### Searching crystals of four elements for a target band gap

Among 13 crystals of four elements, I search for a band gap of 4.2 eV within 0.2 eV, using HSE06@PBE in GPAW for one candidate after another. The calculations start from structures previously relaxed with PBEsol.

I already have the mean atomic mass for every candidate, as listed here.

```
candidate    structure  mean atomic mass (u)
AlInB3N5            Cm                  24.4
LiInW2O8          C2/c                  51.5
Na2TaNbO6          R-3                  41.6
ZrSiGe2O6         Pmm2                  36.1
NaZr2BiO6       P4/mmm                  51.0
Mg2Zn2OF6         Pmmn                  28.1
ZrWN2O2             Pc                  55.8
Hf2SnPb3O9        P3m1                  82.8
Al2In3SbAs4         Cm                  82.0
NaLiBi2Se4        P4mm                  95.5
Al2InSb2As          Cm                  81.2
SnPb2TeSe2        I4mm                 136.4
ZnCdHgS3          P3m1                  79.1
```

I chose candidates with this in mind: among crystals of four elements, earlier results show that the band gap is mostly smaller where the mean atomic mass is higher. For ZrWN2O2, the first candidate, I get 2.0 eV. Too low, so next comes Mg2Zn2OF6 with a lower mean atomic mass of 28.1 u, giving 6.0 eV. Drawing a straight line through the last two results, I expect the target at a mean atomic mass of about 40.6 u. Na2TaNbO6, with 41.6 u, is nearest and gives 4.2 eV. With this result, the search is complete. This is the crystal I was after.